Which of 10 crystals that contain tantalum has a density of states near the Fermi level of 0.40 states/eV per atom, within 0.05 states/eV per atom? The density of states near the Fermi level is calculated for one candidate at a time with LDA in FLEUR MaX-R8.1. The structures were relaxed with r2SCAN before these calculations. For all candidates the mean atomic mass is known in advance.

<table>
<tr><th>candidate</th><th>mean atomic mass (u)</th></tr>
<tr><td>ZrTaC2 (P4/mmm)</td><td>74.0</td></tr>
<tr><td>NaLaTa2O6 (Fm-3m)</td><td>62.0</td></tr>
<tr><td>TaW3 (Cu3Au type)</td><td>183.1</td></tr>
<tr><td>TaNbW2C2N2 (Pmm2)</td><td>86.7</td></tr>
<tr><td>KLaTa2O6 (Fm-3m)</td><td>63.6</td></tr>
<tr><td>ZrTa (P-3m1)</td><td>136.1</td></tr>
<tr><td>TiTaCN (R3m)</td><td>63.7</td></tr>
<tr><td>Ba2TiTaO6 (Fm-3m)</td><td>59.9</td></tr>
<tr><td>Ta6CN2 (C2/m)</td><td>125.1</td></tr>
<tr><td>HfTaWN3 (P3m1)</td><td>97.6</td></tr>
</table>

For crystals that contain tantalum, earlier results link mean atomic mass and density of states near the Fermi level. A higher mean atomic mass usually comes with a higher density of states near the Fermi level. The next candidate is chosen on this basis. The first calculation, for TaW3, gives 1.37 states/eV per atom. The value is too high. So the next pick is HfTaWN3, whose mean atomic mass is lower, at 97.6 u. It gives 0.40 states/eV per atom. Its value meets the target of 0.40 states/eV per atom. This is the crystal that was looked for.